# CdF2 (fluorite): setting the bulk modulus by pressure

Target: a bulk modulus of 153.88 GPa for CdF2 (fluorite), within 2.00 GPa. The setting varied is pressure, and each run uses PBEsol in Quantum ESPRESSO 7.5. No settings other than 0, 2.5, 5 and 10 GPa are available for calculation.

Starting at 0 GPa gives 108.49 GPa.

An extreme setting was tried first and gave too low a value. The remaining options all lie on one side, so 2.5 GPa comes next: 120.49 GPa.

Drawing a straight line through the last two results gives about 9.5 GPa, so the next run is at 10 GPa, the nearest setting. It gives 155.18 GPa.

That is close enough to 153.88 GPa, and the search finishes here.